Search for a target ionisation energy among films that contain barium

Using PBEsol in VASP 6.6.1, I went through 11 films that contain barium one at a time to find one with an ionisation energy of 3.168 eV, allowing 0.200 eV.

The table below lists the band gap of each candidate, taken from earlier calculations.

| candidate | crystal structure | film | band gap (eV) |
|---|---|---|---|
| BaMgSi(100) | P4/nmm | 4.6 Å | 0.4 |
| BaTaSbO6(11-20) | P312 | 8.1 Å | 2.4 |
| BaSrS2(110) | – | 8 Å, Ba at the surface | 2.1 |
| BaSiN2(001) | Cmce | 7.6 Å | 1.8 |
| BaSe(001) | rock salt | 9.8 Å | 1.8 |
| Ba2PbAs2(100) | Cmc2_1 | 8.9 Å | 0.8 |
| Ba2TaBiO6(010) | C2/m | 9.0 Å | 0.8 |
| BaH2(100) | Pnma | 13.3 Å | 2.5 |
| BaCdAsF(100) | P4/nmm | 4.4 Å | 0.8 |
| BaLa2Cl8(100) | C2/m | 8.4 Å | 4.1 |
| BaZnO2(10-10) | P3_121 | 11.9 Å | 1.9 |

In earlier results for films that contain barium, the ionisation energy was mostly higher when the band gap was larger, which I used to pick the next candidate. The search began with BaH2(100), for which I got 4.579 eV. Since the value was too high, I went for BaSiN2(001), with a smaller band gap of 1.8 eV. It came out at 3.165 eV. The result was within the tolerance, so the search among the crystals ended here after two runs.